**Searching crystals that contain chlorine for a wanted density**

Among 11 crystals that contain chlorine, which one has a density close to 3.472 g/cm³? We accept anything within 0.100 g/cm³. Each run is a SevenNet-l3i5 calculation in SevenNet 0.13.0.

Each candidate comes with a known mean atomic mass. The table shows these values.

| candidate | structure | mean atomic mass (u) |
|---|---|---|
| Rb2WCl6 | Fm-3m | 63.1 |
| Li5Br4Cl | I4/mmm | 39.0 |
| NbBiN2Cl2 | Cmmm | 66.8 |
| CuBiCl4 | Cmmm | 69.1 |
| CaCl2 | rutile | 37.0 |
| CsTlCl3 | Fm-3m | 88.7 |
| KBe2BCl2O3 | R32 | 20.8 |
| Y4PClO4 | C2/m | 48.6 |
| Cs2PtCl6 | Fm-3m | 74.8 |
| AlCl3 | ReO3 type | 33.3 |
| Li2ZnCl4 | spinel | 31.6 |

Earlier results give us a hint for crystals that contain chlorine. Those with a higher mean atomic mass mostly have a higher density as well. We let this guide the choice. The first candidate is Cs2PtCl6. Its density comes out at 3.810 g/cm³. That is too high. So we want a crystal whose mean atomic mass is lower. We take CuBiCl4, with a mean atomic mass of 69.1 u. It gives 4.150 g/cm³. The rule of thumb fails for CuBiCl4. Its result is further from the target. The mean atomic mass is only part of the picture. With the result above the target, we chose Rb2WCl6, which had a lower mean atomic mass at 63.1 u, and got 3.469 g/cm³. This meets 3.472 g/cm³ within the tolerance. So the search has found its crystal.